For SiO2 (P6_3/mmc), we searched for the share of Si replaced by Sn that brings the lattice parameter c to 10.18 Å, allowing a deviation of 0.08 Å, using r2SCAN as implemented in VASP. Runs are available at 0, 25, 50, 75 and 100 % and at no other settings.

Beginning at 25 %, we find 9.12 Å. This is too low, and a single run does not tell us which way to go, so we made a second run at 50 %. It gives 9.36 Å. We are closer now but not there yet, so we went on to 75 % and found 9.92 Å.

The last step went the right way but not far enough, so we continued to 100 %. This gives 10.20 Å. This is close enough to 10.18 Å to satisfy the tolerance, and the search stops at this point. An interpolation between the runs places a value of exactly 10.18 Å at roughly 98.2 %.

All of the runs described above are summarised in the following table, in chronological order.

| share replaced (%) | c (Å) |
|---|---|
| 25 | 9.12 |
| 50 | 9.36 |
| 75 | 9.92 |
| 100 | 10.20 |